At which pressure does the lattice parameter a of CoCuAu2 (C2/m) come to 8.61 Å, within 0.01 Å? This question is answered here with PBEsol calculations in VASP 6.6.1. Only the settings 0, 3, 6 and 12 GPa were available for the runs.

At 0 GPa, the first calculation gives 8.65 Å. It is known that pressure usually shortens the lattice parameters. As the current value was too high, this pointed towards 6 GPa, and that run returned 8.57 Å. According to a straight line through the last two points, the target lies at about 3.0 GPa. The nearest setting that can be used is 3 GPa, which gives 8.61 Å. This is close enough to the target of 8.61 Å, so the search ended after three runs.